## Strain along [010] under uniaxial stress required for a given volume per atom of TaNbP2 (Pmm2)

Target: a volume per atom of 15.837 Å³ for TaNbP2 (Pmm2), within 0.009 Å³. Variable: strain along [010] under uniaxial stress. Method: PET-MAD-S 1.6 in UPET. For this search, runs are limited to -0.8, 0, +0.8 and +1.6 %.

A first calculation at 0 % gives 15.857 Å³.

So far the result is too high. It is known that stretching a crystal usually gives it more volume. The next setting is therefore -0.8 %, and it yields 15.813 Å³.

No available setting meets the target. The neighbouring settings -0.8 % and 0 % give results on either side of 15.837 Å³, both outside the tolerance. Closest is 0 %, with 15.857 Å³. Linear interpolation between the two places the target at about -0.36 %.